At which biaxial strain in the (001) plane does the volume per atom of CoNi2Cu (C2/m) come to 10.493 Å³, within 0.020 Å³? Calculations with PBEsol in VASP answer this. Runs are available only at the following settings: -2, -1, 0, +1 and +2 %.

The search starts at 0 %, which gives 10.599 Å³.
At this point the value is too high. We know that stretching a crystal usually gives it more volume. Following that, the next choice is -2 %, and the result is 10.386 Å³.
From a straight line through the two latest results, the target should be reached at roughly -1.0 %. At -1 %, the nearest setting available, the result is 10.491 Å³.
This result is close enough to the target of 10.493 Å³, and the search stops after three runs.